### Which biaxial strain in the (100) plane gives ZrSiO4 (I4_1/a) the density we want?

For ZrSiO4 (I4_1/a), which biaxial strain in the (100) plane gives a density of 5.12 g/cm³, within 0.01 g/cm³? I find out by running PBEsol calculations in VASP 6.6.1. Runs are available at -2, -1, 0, +1 and +2 % and at no other setting.

The first calculation is at 0 %. It gives 5.18 g/cm³. With the value too high, I look at what we know: stretching a crystal usually lowers its density. This points me to +2 %, and that run gives 5.06 g/cm³. I fit a straight line to the last two runs and read off about +1.0 %. The run at +1 %, the nearest available setting, gives 5.12 g/cm³. Close enough: the search finishes here, after three runs in total.

The table below lists all the runs I have just described, in the order in which I made them.

| strain (%) | density (g/cm³) |
|---|---|
| 0 | 5.18 |
| 2 | 5.06 |
| 1 | 5.12 |